# Search over strain along [001] under uniaxial stress for the wanted density of PbGeO3 (cubic perovskite)

This part of the work searches over strain along [001] under uniaxial stress for PbGeO3 (cubic perovskite) until its density matches 9.415 g/cm³ to within 0.006 g/cm³, using SevenNet-0+D3(BJ) calculations in SevenNet 0.13.0. For now, the set of settings we can run is limited to -2, -1, 0, +1 and +2 %.

Starting from 0 %, we get 9.405 g/cm³. So far the result is too low. Since stretching a crystal usually lowers its density, we moved to -1 % next, and that gave 9.434 g/cm³. No setting meets the tolerance. The neighbours -1 % and 0 % bracket the target of 9.415 g/cm³, with 0 % nearer at 9.405 g/cm³. Drawing a straight line between their results, we would expect 9.415 g/cm³ at about -0.3 %.